In this exercise we look for the biaxial strain in the (0001) plane at which BN (P6_3/mmc) has a volume per atom of 8.51 Å³, within 0.04 Å³. The calculations are done with LDA in GPAW. In this exercise the calculations can be carried out only at the settings -3, -2, -1 and 0 %, so the answer must be chosen from among these values.

A first calculation at 0 % yields 8.59 Å³. So far the value is too high. Since stretching a crystal usually gives it more volume, the next setting should lie on the side that corrects this, and we therefore try -2 %, which gives 8.23 Å³.

Since the target falls between the values at -2 % and 0 %, we try -1 %, a setting in between, and obtain 8.41 Å³. Both neighbouring settings, -1 % and 0 %, miss the target of 8.51 Å³, one from each side, and neither comes within the tolerance. We therefore take the closer, 0 %, with 8.59 Å³. A linear estimate between the two results suggests that the target would be met at about -0.4 %, a setting not among those available.